### Finding a given minimum direct gap among crystals that contain indium

Calculations with revTPSS in VASP are used, one candidate at a time, to find which of 12 crystals that contain indium reaches a minimum direct gap of 1.376 eV, allowing 0.050 eV. Atomic positions and cells were taken from a prior relaxation with r2SCAN.

The candidates are listed below together with their known mean atomic mass.

```
candidate          mean atomic mass (u)
ScGaIn2N4 (C2/m)                   50.0
AlGaInAs3 (Cm)                     72.7
InAgS2 (I-42d)                     71.7
InTlTe2 (I4/mcm)                  143.6
Zn2AlIn3O8 (R-3m)                  45.0
Sc2AlIn2N5 (R-3m)                  41.7
ScInCu2O4 (P2/m)                   43.9
GaIn3P4 (R3m)                      67.3
InI (Cmcm)                        120.9
InP (zinc blende)                  72.9
KInS2 (R-3m)                       54.5
In2O3 (R-3c)                       55.5
```

Among crystals that contain indium, a higher mean atomic mass has generally gone together with a smaller minimum direct gap in earlier results, which helps to decide which candidate to try.

The calculation for InAgS2, the first candidate, yields a minimum direct gap of 0.512 eV.

The value is too low, which points to a lower mean atomic mass. The next choice, ScInCu2O4 at 43.9 u, yields 1.402 eV.

This meets the target of 1.376 eV within the tolerance, so this crystal is the match, after two runs.